The question for this part of the work was which of 12 nitrogen-doped crystals reaches a substitution energy of 2.7 eV, within 0.3 eV. We answered it with LDA calculations in VASP 6.6.1, one candidate after another. As a starting point, the change in volume per atom of each candidate, obtained in earlier calculations, is given in the table below.

| candidate | crystal structure | defect | change in volume (%) |
|---|---|---|---|
| VO2 | P4_2/mnm | N-doped, cell of 24 atoms | 0.4 |
| MgSiO3 | C2/m | N-doped, cell of 30 atoms | 1.1 |
| HfSiC2 | R3m | N-doped, cell of 28 atoms | −0.7 |
| MoSiC2 | P3m1 | N-doped, cell of 32 atoms | −0.3 |
| La3YO6 | P3m1 | N-doped, cell of 30 atoms | 0.6 |
| Cu2O | Pn-3m | N-doped, cell of 24 atoms | −0.4 |
| CuO | P4_2/mmc | N-doped, cell of 32 atoms | −0.3 |
| TiSi3C4 | P3m1 | N-doped, cell of 32 atoms | −0.5 |
| Zr3HfO8 | Pmm2 | N-doped, cell of 24 atoms | 0.6 |
| ScB2 | P6/mmm | N-doped, cell of 24 atoms | −2.0 |
| Ag2F | CdI2 type | N-doped, cell of 27 atoms | −0.3 |
| Si5SnC6 | P3m1 | N-doped, cell of 48 atoms | −0.3 |

Among nitrogen-doped crystals, a larger change in volume per atom has generally gone together with a higher substitution energy in earlier results, so the search was steered accordingly. The search opened with N-doped ScB2, which gave −0.2 eV. With the value below the target, we moved to N-doped HfSiC2, whose change in volume per atom of −0.7 % is larger, and found −1.9 eV. With N-doped HfSiC2, the result moved away from the target instead of toward it, a reminder that the change in volume per atom does not decide everything. The search continued. Since the value lay below the target, the next candidate was N-doped VO2, which has a larger change in volume per atom of 0.4 %, and its calculation returned 3.2 eV. With the value above the target, we moved to N-doped CuO, whose change in volume per atom of −0.3 % is smaller, and found 2.6 eV. With this result the sought crystal had been found, and no further candidates were examined.